## Matching a wanted minimum direct gap across crystals of space group Pmn2_1

We search 12 crystals of space group Pmn2_1 for a minimum direct gap of 3.86 eV, allowing 0.10 eV. One candidate at a time is calculated with HSE06@PBE in GPAW. The crystal structures had been relaxed with rev-vdW-DF2 before these calculations.

The table below lists the mean atomic mass of every candidate, known beforehand.

```
candidate,mean atomic mass (u)
SiSnS2F2,41.5
SnO,67.4
Ga2NCl,47.2
SrSiS2F2,36.3
SiSnSe2F2,57.1
SnPbTeSe,133.1
Ge2IN,71.5
Al2NCl,25.9
GeSnPI,87.3
MgGeF4,28.8
CdSnTeSe,109.4
SiSnTe2F2,73.3
```

For crystals of space group Pmn2_1, earlier results link mean atomic mass and minimum direct gap: where the mean atomic mass is higher, the minimum direct gap is mostly smaller. This trend guides the choice.

First comes SiSnTe2F2, whose minimum direct gap is 1.09 eV. This is too low, so the next candidate has a lower mean atomic mass: MgGeF4, at 28.8 u. It gives 5.63 eV. A straight line through the last two points reaches the target at a mean atomic mass near 46.1 u. Closest among the rest is Ga2NCl, with 47.2 u, giving 2.61 eV. Joining the last two results by a straight line gives a mean atomic mass of about 39.6 u. Among those left, SiSnS2F2, at 41.5 u, is nearest. Its result is 2.55 eV. The result for SiSnS2F2 moved away from the target, against the rule of thumb. So the mean atomic mass is not all that counts, and the search goes on. I need a higher value, so I go to a crystal with a lower mean atomic mass. For SrSiS2F2, with 36.3 u, I get 3.87 eV. Its value matches the target of 3.86 eV within the tolerance, so this is the crystal we were looking for.